The task is to determine the thickness of a film with (001) faces that brings the net spin moment per atom of Fe (bcc) to 2.556 μB within 0.020 μB. All runs use PBEsol in VASP. Structures: relaxed in advance with PBE, not with the method used for these values. Runs are available only at the following settings: 4.2, 7.1, 9.9 and 12.7 Å.

Run 1 at 7.1 Å: 2.683 μB.

Since the result exceeds the target and a single point gives no direction, a probe at 4.2 Å follows. It returns 2.779 μB.

Wrong direction. Next: 12.7 Å, on the opposite side. Result: 2.473 μB.

Results at 7.1 Å and 12.7 Å bracket the target. The next run is at 9.9 Å, which lies between them, and gives 2.562 μB.

This satisfies the tolerance, so no further runs are needed. Total: four runs.